I searched 10 crystals of space group C2/m that contain titanium for a volume per atom of 18.35 Å³, allowing 0.20 Å³ either way, calculating one candidate at a time with PBEsol in Quantum ESPRESSO.

The mean atomic mass of each candidate was already known. I list it below.

| candidate | mean atomic mass (u) |
|---|---|
| Ti3Al2Co2 | 45.1 |
| Ti2Ta4NbVB8 | 65.6 |
| Ti3VO8 | 26.9 |
| Ti3CN2 | 30.6 |
| Ti4V3N7 | 31.6 |
| TiNbN2 | 42.2 |
| HfTi2 | 91.4 |
| Ti2NbMoO8 | 34.4 |
| Ti5VN6 | 31.2 |
| HfTiNb2C4 | 57.5 |

Among crystals of space group C2/m that contain titanium, the earlier calculations mostly pair a higher mean atomic mass with a larger volume per atom. I applied this rule only to crystals of space group C2/m that contain titanium when choosing the next candidate.

The search began with HfTiNb2C4, which gave a volume per atom of 11.04 Å³. That is too low, so I moved to a crystal with a higher mean atomic mass: HfTi2, at 91.4 u. It gave 18.36 Å³. With this result within the tolerance, the search is over after two runs, and this is the crystal I was after.